### Matching a target effective electron mass within a set of crystals that contain silver

Among 13 crystals that contain silver, the goal is an effective electron mass of 0.347 mₑ, within 0.020 mₑ. Candidates are calculated individually with HSE06 using the unnamed plane-wave code. Here is the minimum direct gap for each candidate, taken from earlier calculations:

| candidate | structure | minimum direct gap (eV) |
|---|---|---|
| CdAgAuSiS4 | I-4 | 1.73 |
| ScAgSe2 | I-42d | 2.98 |
| GaAgHg2Te4 | I-42m | 0.56 |
| CdCuAgSiS4 | I-4 | 2.15 |
| In3AgAs2Se2 | P-4m2 | 0.48 |
| Al3AgAs2Se2 | P-4m2 | 2.06 |
| AgBSe2 | I-42d | 2.65 |
| Ag3P | ReO3 type | 1.98 |
| Al2CuAgTe4 | I-42m | 1.48 |
| NaCdAgSiS4 | I-4 | 2.93 |
| AlAgO2 | R-3m | 4.19 |
| ZnAg2SnSe3S | Cm | 0.81 |
| AgGaS2 | P3m1 | 2.12 |

In crystals that contain silver, the minimum direct gap and effective electron mass have tended to move together in earlier results: a larger minimum direct gap mostly means a larger effective electron mass. That guides the search.

1. The first candidate, GaAgHg2Te4, gives 0.044 mₑ.
2. Since the result is too low, I moved to a crystal with a larger minimum direct gap, namely Ag3P (1.98 eV), which gives 0.294 mₑ.
3. A straight line through the last two results puts the target at a minimum direct gap of about 2.28 eV. Of the remaining candidates, CdCuAgSiS4 is closest, at 2.15 eV, and it gives 0.223 mₑ.
4. With CdCuAgSiS4 the value went the wrong way, contrary to the expected trend. The minimum direct gap clearly does not determine everything. Since the result is too low, I moved to a crystal with a larger minimum direct gap, namely AgBSe2 (2.65 eV), which gives 0.352 mₑ.

This crystal matches the target within tolerance, which ends the search.